At which pressure does the minimum direct gap of TaAsF8 (Cmmm) reach 2.693 eV, within 0.007 eV? We answered this with calculations using PBE+D3(BJ) in VASP. Calculations are available only at 0, 0.5, 1, 1.5 and 2 GPa, so the answer is limited to these settings.

A first calculation at 0 GPa yields 2.800 eV. With the first run at an extreme setting giving too high a value, there was only one way to go, and 1 GPa was run next, giving 2.734 eV. From a straight line through the two latest points, the target should lie at about 1.62 GPa. The closest setting, 1.5 GPa, gives 2.693 eV. With 2.693 eV at 1.5 GPa, the target of 2.693 eV is met, and the search ends after three runs.

Taken together, the runs described above are shown in the table below in the sequence in which they were done.

| pressure (GPa) | minimum direct gap (eV) |
|---|---|
| 0 | 2.800 |
| 1 | 2.734 |
| 1.5 | 2.693 |